Which of 11 films that contain chlorine has a band gap of 2.79 eV, within 0.10 eV? To answer this, we run PBE calculations in GPAW, one candidate at a time. Each candidate's mean nearest-neighbour distance is known from earlier calculations. The values are as follows.

| candidate | crystal structure | film | mean nearest-neighbour distance (Å) |
|---|---|---|---|
| ZnCl2(110) | I-42d | 10.3 Å | 2.242 |
| CsMgCl3(11-20) | P6_3/mmc | 7.4 Å | 2.694 |
| CdSbS2Cl(001) | Pnma | 6.4 Å | 2.490 |
| KNaCl2(110) | – | 8 Å, K at the surface | 2.846 |
| KCl(110) | CsCl type | 10.8 Å | 3.279 |
| Tl3ICl2(11-20) | P-6m2 | 4.6 Å | 3.043 |
| CsTl2Cl3(001) | – | 11 Å, Tl at the surface | 3.264 |
| Rb2KCl3(110) | – | 8 Å, Rb at the surface | 3.309 |
| Si3Cl(111) | – | 10 Å, H-capped, Cl at the surface | 2.224 |
| NaAgBrCl(11-20) | R3m | 6.2 Å | 2.612 |
| Cs2PbCl6(110) | Fm-3m | 11.5 Å | 2.814 |

Among films that contain chlorine, a larger mean nearest-neighbour distance mostly goes with a larger band gap, according to earlier results. This guides which candidate I pick next.

We begin the search with CdSbS2Cl(001). Its band gap comes out as 1.19 eV. To raise the result, we look for a crystal with a larger mean nearest-neighbour distance. Tl3ICl2(11-20), at 3.043 Å, gives 2.82 eV. The search stops here, after two runs, because this crystal meets the target closely enough.